# Screening crystals that contain nickel for a specified degree of spin polarisation near the Fermi level

Sought: one of 10 crystals that contain nickel with a degree of spin polarisation near the Fermi level of 78.53 %, within 3.00 %. Candidates are calculated one at a time with BLYP in SIESTA 5.4.2. Before these calculations, each structure was relaxed with PBE. For all candidates the mean atomic mass is known and listed below.

```
candidate,structure,mean atomic mass (u)
Ni3Cu,I4/mmm,59.91
CoNi2Mo,F-43m,68.07
Fe5NiGeSn,Amm2,66.16
Ni2Pd,Immm,74.60
FeNi3,Cu3Au type,57.98
TiAlCoNi,P4mm,48.12
CoNi2Pd,F-43m,70.68
FeCo3Ni3Pt,P4mm,75.48
Co2NiPdPt2,C2/m,112.19
Ni5Pt,Cmmm,81.42
```

For crystals that contain nickel, earlier results link a higher mean atomic mass to a higher degree of spin polarisation near the Fermi level in most cases. The choice follows this rule. The search starts with Ni2Pd, which gives 83.24 %. Too high. Next is a crystal with a lower mean atomic mass: CoNi2Mo, at 68.07 u. It gives 20.89 %. The result lies below the target, so CoNi2Pd is tried next, as its mean atomic mass is higher (70.68 u). It gives 78.20 %. That is close enough to the target, and this crystal is the one looked for.